### Finding the pressure at which LiLaTi2O6 (I-42m) reaches a target density

Here is how I found the pressure at which LiLaTi2O6 (I-42m) has a density of 5.00 g/cm³, to within 0.01 g/cm³. All runs were done with PBE in VASP. I should add that I can only run the calculations at 0, 1.5, 3 and 4.5 GPa and at nothing in between.

The first setting was 0 GPa, with a result of 4.87 g/cm³. Since the value was too low and pressure raises the density, the sensible next step was 3 GPa. It gave 4.96 g/cm³.

On a straight line through the previous two points the target falls at about 4.3 GPa. Taking the nearest setting, 4.5 GPa, gave 5.01 g/cm³. Since this lies within the tolerance, the search was complete after three runs.